The band gap of Ga3InO6 (Cm) should come to 5.15 eV, within 0.07 eV. The question is which share of Ga replaced by Al achieves this, and PBE0@PBE calculations in GPAW settle it. The atomic positions and cells come from an earlier relaxation with PBE. Runs were possible at a fixed set of values, namely 0, 33.3, 66.7 and 100 %.

We start at 100 %. The result is 5.55 eV. Starting at one end of the range gave a value above the target. The search can now only go in one direction. It continues with 33.3 %. The result there is 4.48 eV. The last two runs define a straight line. It hits the target at roughly 75 %. At 66.7 %, the nearest setting, the value is 5.11 eV. This meets the target closely enough, and the search ends.